Our goal here is a lattice parameter a of 3.90 Å for Ga2InAsP2 (P3m1), within 0.01 Å. We vary the pressure and calculate each setting with r2SCAN in VASP. The settings we can actually compute are 0, 2, 4 and 6 GPa, and that is the full list.

We start at 0 GPa and get 4.00 Å.

Right now we are too high. Here the physics helps: pressure usually shortens the lattice parameters. That points us to 4 GPa, which gives 3.93 Å.

A straight line through the last two runs hits the target at about 5.7 GPa. The nearest setting we can use is 6 GPa, and it gives 3.90 Å.

Close enough: the result sits within the tolerance, so the search ends here.

Below, the runs appear in the order we made them, each one as described above.

| pressure (GPa) | a (Å) |
|---|---|
| 0 | 4.00 |
| 4 | 3.93 |
| 6 | 3.90 |